The goal is an electronic permittivity of 5.786 for C (diamond), within 0.005, by adjusting the strain along [001] under uniaxial stress. The runs below were done with PBE in Quantum ESPRESSO 7.5. Only the following settings can be run: 0, +1.5, +3 and +4.5 %.

The first calculation is at 0 % and yields 5.773. At an end of the range, the first value was too low. There is nothing further out to try, so the search steps inward to +3 %, where the value is 5.825. The results at 0 % and +3 % bracket the target. A run at +1.5 %, in between, gives 5.796. The search ends without a match. Settings 0 % and +1.5 % are neighbours, and their results bracket 5.786, yet both fall outside the tolerance. Of the two, +1.5 % comes closest at 5.796. Interpolating linearly between them puts the target at roughly +0.8 %.